Identification of a crystal with a given mean nearest-neighbour distance from among crystals that contain magnesium

Using PBEsol+D3(BJ)-ATM in the unnamed code, the mean nearest-neighbour distance is calculated for one candidate after another, in order to find which of 10 crystals that contain magnesium reaches 2.3924 Å within 0.0200 Å. The mean atomic mass is known for every candidate and is given in the following table.

```
candidate         mean atomic mass (u)
NaMgAs (P4/nmm)                  40.74
MgF2 (rutile)                    20.77
MgBr2 (rutile)                   61.37
NaMgP (P4/nmm)                   26.09
Mg2AlTl (F-43m)                  69.99
MgS (rock salt)                  28.18
MgCl2 (rutile)                   31.74
Mg4TeSe3 (Pm-3m)                 57.72
CaMg2Bi2 (P-3m1)                101.33
CaMg2Sb2 (P-3m1)                 66.44
```

Since earlier results for crystals that contain magnesium show that a higher mean atomic mass mostly accompanies a larger mean nearest-neighbour distance, this relation serves as a guide in choosing among the candidates.

The first candidate is MgF2, whose mean nearest-neighbour distance comes out as 1.9784 Å. The result lies below the target. The next choice is therefore Mg4TeSe3, whose mean atomic mass of 57.72 u is higher. Its result is 2.7562 Å. The last two results, joined by a straight line, point to a mean atomic mass of about 40.44 u. The nearest candidate left is NaMgAs (40.74 u), which gives 2.7353 Å. The result lies above the target. The next choice is therefore NaMgP, whose mean atomic mass of 26.09 u is lower. Its result is 2.6547 Å. The search therefore ends without a match. On the evidence of the results so far and the rule that guided the search, the wanted crystal should have a mean atomic mass between 20.77 u and 26.09 u, yet none of the untried candidates falls within that interval. The closest value obtained was that of NaMgP, at 2.6547 Å.